**Adjusting the share of Li replaced by Na to reach a required band gap of Li2O (antifluorite)**

A band gap of 1.946 eV, within 0.080 eV, is targeted for Li2O (antifluorite) by varying the share of Li replaced by Na. All runs were made in VASP with PBEsol. Calculations can be carried out at 0, 25, 50, 87.5 and 100 % only.

Starting at 25 %, the result is 3.819 eV. Because the value lies above the target and the direction is unknown after one run, a run at 87.5 % followed. It gives 2.149 eV. The linear estimate based on the last two points is about 95 %. Since 100 % is the nearest setting that can be used, it was run next and yields 1.943 eV. The result is close enough to the target of 1.946 eV, and three runs were needed in total.

The runs are summarized in the following table, in chronological order.

```json
[
  {"share replaced (%)": 25, "band gap (eV)": 3.819},
  {"share replaced (%)": 87.5, "band gap (eV)": 2.149},
  {"share replaced (%)": 100, "band gap (eV)": 1.943}
]
```